# Finding a crystal with a chosen ionisation energy among films with (10-10) faces

Calculations with HSE06@PBE in GPAW 26.7.0 are used to find which of 15 films with (10-10) faces reaches an ionisation energy of 5.432 eV, within 0.200 eV. We go through the candidates one by one. A different method, PBEsol, was used to relax the structures first. The band gap of each candidate has been calculated before. These results are collected below.

| candidate | crystal structure | film | band gap (eV) |
|---|---|---|---|
| BaSr2O3(10-10) | P-3m1 | 9.6 Å | 1.8 |
| BaP2C(10-10) | R-3m | 6.0 Å | 0.5 |
| Ba3BrCl5(10-10) | – | 14 Å, Br at the surface | 5.7 |
| Sr2MgH6(10-10) | – | 9 Å, H at the surface | 2.4 |
| ZrCdN2(10-10) | R-3m | 3.8 Å | 1.0 |
| BeO(10-10) | wurtzite | 11.7 Å | 7.3 |
| AlIn3N4(10-10) | – | 12 Å, Al at the surface | 1.1 |
| CsRbCl2(10-10) | P-3m1 | 16.0 Å | 5.8 |
| SiO2(10-10) | P3_221 | 11.4 Å | 4.5 |
| Li2HCl(10-10) | R-3m | 5.8 Å | 4.9 |
| AlP(10-10) | wurtzite | 6.7 Å | 2.6 |
| Al5GaN6(10-10) | – | 9 Å, Al at the surface | 4.1 |
| AlGa3In2N6(10-10) | P31m | 4.9 Å | 1.9 |
| NaLi2H3(10-10) | P-3m1 | 5.3 Å | 3.6 |
| GaN(10-10) | wurtzite | 13.8 Å | 2.9 |

Earlier results for films with (10-10) faces show that those with a larger band gap mostly have a higher ionisation energy. We use this to guide the choice.

Our first calculation is for CsRbCl2(10-10). The ionisation energy is 7.289 eV. Too high. To bring the value down, we move to a smaller band gap. The next candidate is NaLi2H3(10-10) with 3.6 eV, and it gives 5.399 eV. The result lies within the tolerance, so we have found the crystal we wanted after two runs.